Which share of Ni replaced by Al brings the lattice parameter c of Ni2Pt (P-3m1) to 6.19 Å, give or take 0.01 Å? The answer comes from EAM calculations in LAMMPS 22 Jul 2025. Results are available for 0, 5.56, 12.5 and 25 %, and nowhere in between.

The first run, at 12.5 %, gives 6.29 Å.
Too high so far. A single point cannot tell which way the value moves, so another run is made at 25 %, giving 6.42 Å.
With the previous step going the wrong way, the search turns to the other side, at 5.56 %, where the result is 6.24 Å.
The last two runs, joined by a straight line, point to about 0.2 %. The nearest setting available is 0 %, and it gives 6.20 Å.
That result is close enough to 6.19 Å, and the search stops after four runs.